We want the band gap of Sr3P2O8 (R-3m) to come to 7.638 eV, give or take 0.005 eV, and we look for the biaxial strain in the (0001) plane that does this. Each run is an mBJ calculation in VASP. The crystal structures were relaxed beforehand with a different method, LDA. The available settings are -0.8, 0, +0.8 and +1.6 %, and no others can be used for a run.

At 0 %, the starting point, the result is 7.626 eV.
That is too low, and from a single run we cannot tell which way to go. A second run at +1.6 % gives 7.569 eV.
We went the wrong way, so the next run is at -0.8 % instead. It gives 7.652 eV.
Neither -0.8 % nor 0 % comes within the tolerance, although the target of 7.638 eV lies between their results. The closest is 0 %, with 7.626 eV. A straight line between the two results reaches 7.638 eV at about -0.37 %.